At which strain along [100] under uniaxial stress does the volume per atom of NiCuIrRu (Pmm2) equal 12.86 Å³, within 0.01 Å³? The question is answered by PET-OMat-S calculations in UPET. Calculations can be carried out only at the following settings: -1.5, -1, -0.5 and 0 %.

Starting at -0.5 %, the calculation gives 12.88 Å³. At this stage the result was too high. It is known that stretching a crystal usually gives it more volume. Accordingly, the search moved to -1 %, where the calculated value was 12.85 Å³. As this is within the tolerance of the target value, no further runs were made. The search required two runs. By interpolation between the calculated points, the setting for exactly 12.86 Å³ is about -0.833 %.